**Search of crystals of two elements for a wanted effective electron mass**

Here the task is to pick, out of 12 crystals of two elements, one whose effective electron mass is 0.8 mₑ, within 0.1 mₑ. Each candidate is run separately with LDA in Quantum ESPRESSO 7.5. Structures came from an earlier relaxation with PBEsol. The table below lists the minimum direct gap of each candidate, as known from earlier calculations.

| candidate | minimum direct gap (eV) |
|---|---|
| GeO2 (I-42d) | 3.935 |
| AlN (Pa-3) | 2.248 |
| RbH (rock salt) | 2.487 |
| CdS (zinc blende) | 0.831 |
| LiCl (rock salt) | 6.216 |
| ZnSe (wurtzite) | 1.126 |
| GaP (zinc blende) | 1.663 |
| ZnS (P6_3mc) | 1.994 |
| Y2O3 (P-3m1) | 4.548 |
| RbN3 (P4/mmm) | 3.592 |
| ZnS (wurtzite) | 2.025 |
| CaO2 (I4/mmm) | 2.928 |

The choice is guided by a trend seen in earlier results for crystals of two elements: a larger minimum direct gap mostly goes with a larger effective electron mass.

A first run on RbH yields 0.4 mₑ. To bring the value up, Y2O3 is next, as its minimum direct gap is larger (4.548 eV). The result is 0.8 mₑ. It falls within the tolerance, so the crystal has been found.